### Band gap among crystals that contain tin

We looked for a crystal among 11 crystals that contain tin whose band gap is 2.5 eV, with a tolerance of 0.1 eV. Each candidate was calculated in turn with rSCAN in VASP. For the crystal structures we relied on a previous relaxation done with PBE. The known mean atomic mass values of the candidates are these:

<table>
<tr><th>candidate</th><th>structure</th><th>mean atomic mass (u)</th></tr>
<tr><td>Ba2VSnO6</td><td>P4/mmm</td><td>54.03</td></tr>
<tr><td>GeSnTeS</td><td>Cm</td><td>87.75</td></tr>
<tr><td>Ag5PdSn2</td><td>Pmm2</td><td>110.40</td></tr>
<tr><td>HfSiGe3SnN8</td><td>Pm</td><td>46.80</td></tr>
<tr><td>ZrSn2</td><td>Fddd</td><td>109.55</td></tr>
<tr><td>GeSnO3</td><td>Amm2</td><td>47.87</td></tr>
<tr><td>GeSn3C6</td><td>Cm</td><td>50.08</td></tr>
<tr><td>Cs2Sn2Br3Cl3</td><td>P-4m2</td><td>84.93</td></tr>
<tr><td>ZrTiSn2O6</td><td>Amm2</td><td>47.25</td></tr>
<tr><td>MgSnO3</td><td>C2/m</td><td>38.20</td></tr>
<tr><td>SrSn2PbO6</td><td>Pmm2</td><td>62.82</td></tr>
</table>

To pick candidates, we used a trend from earlier results for crystals that contain tin. There, a higher mean atomic mass mostly comes with a smaller band gap. For GeSn3C6, our first candidate, we get a band gap of 0.0 eV. This is lower than we want, so we went to MgSnO3, whose mean atomic mass of 38.20 u is lower. We get 2.5 eV. Since this is within the tolerance of the target, we can stop here.